Here's the question: at which biaxial strain in the (100) plane does the in-plane stress of Zr2TaNbSi4 (P2/m) reach -2.428 GPa, to within 0.200 GPa? We answer it with PBEsol calculations in VASP 6.6.1. Here the choice is fixed in advance: a run is possible at -2, -1, +1 and +2 % and at no other setting.

The first run, at +1 %, gives 0.882 GPa. With the value too high, and given that more stretching needs more tensile stress, the next setting to try is -2 %. It gives -2.563 GPa. Close enough to -2.428 GPa, and the search ends after two runs. To get exactly -2.428 GPa, interpolation between the runs suggests about -1.88 %.